Goal: find the thickness of a film with (10-10) faces at which the mean nearest-neighbour distance of AlAs (wurtzite) is 2.4503 Å, give or take 0.0020 Å. The calculations are done with PET-OMat-S in UPET. The available settings are 3.5, 7, 10.5 and 14 Å, and no others can be run.

The first run, at 3.5 Å, gives 2.4188 Å. With the first run at one end of the range and its value too low, the remaining choices all lie on one side. Running 10.5 Å gives 2.4419 Å.

Right direction, but still short of the target. We continue to 14 Å and get 2.4515 Å. The target of 2.4503 Å is met within the tolerance, and the search ends here.